Which of 9 crystals of space group Pmc2_1 has a minimum direct gap of 0.42 eV, within 0.10 eV? The minimum direct gap is calculated with r2SCAN in VASP, one candidate at a time. Before these runs the structures were relaxed with a different method, PBEsol. The mean atomic mass of each candidate is already known:

\begin{tabular}{lr}
\hline
candidate & mean atomic mass (u) \\
\hline
GaInN2 & 53.14 \\
Sn2SeS & 87.11 \\
Al2AsP & 39.96 \\
ScAlN2 & 24.99 \\
Ge2SeS & 64.07 \\
GaAlN2 & 31.18 \\
ZnCdSeS & 72.21 \\
ScGaN2 & 35.67 \\
ZnCdO2 & 52.45 \\
\hline
\end{tabular}

Guide for the search: among crystals of space group Pmc2_1, the mean atomic mass and the minimum direct gap have mostly moved in opposite directions in earlier results, a higher mean atomic mass going with a smaller minimum direct gap.

Run 1: ScAlN2, with a minimum direct gap of 2.75 eV. That is above the target. Moved to a higher mean atomic mass with Ge2SeS, at 64.07 u. Result: 1.12 eV. From a linear estimate the target should lie at a mean atomic mass of about 80.85 u. The nearest candidate still untried is Sn2SeS, at 87.11 u, which gives 0.45 eV. This is the crystal sought (target 0.42 eV). Search stopped after three runs.